**Finding the share of Br replaced by I at which Ca4SiBr4 (P-43m) reaches a target formation energy**

The question is at what share of Br replaced by I the formation energy of Ca4SiBr4 (P-43m) equals -1.266 eV/atom, give or take 0.020 eV/atom. Each run is an LDA calculation in VASP. Keep in mind that runs are restricted to 0, 25, 50, 75 and 100 %.

A first run at 0 % comes out at -1.480 eV/atom. Too low on the first run, at the edge of the range. Only one direction is left to search. With 50 %, the result is -1.303 eV/atom. The last step helped but fell short, so we go on to 75 %, which gives -1.219 eV/atom. This search comes up empty. The results for 50 % and 75 %, which are next to each other, bracket -1.266 eV/atom, but neither is within the tolerance. 50 % gets closest, at -1.303 eV/atom. A straight line between them crosses the target at roughly 61 %.